For InBN2 (P-4m2), the biaxial strain in the (110) plane is varied until the volume per atom reaches 9.959 Å³, within 0.009 Å³. Each value comes from PBEsol in VASP 6.6.1. Runs are only possible at the settings -1, -0.5, 0, +0.5 and +1 %.

We start at 0 % and obtain 9.911 Å³. The value so far is too low. Since stretching a crystal usually gives it more volume, the next setting is +1 %, which gives 10.004 Å³. The last two runs, joined by a straight line, point to about +0.52 %. The closest setting we can use is +0.5 %, giving 9.958 Å³. That is close enough to the target of 9.959 Å³, and no further runs are needed.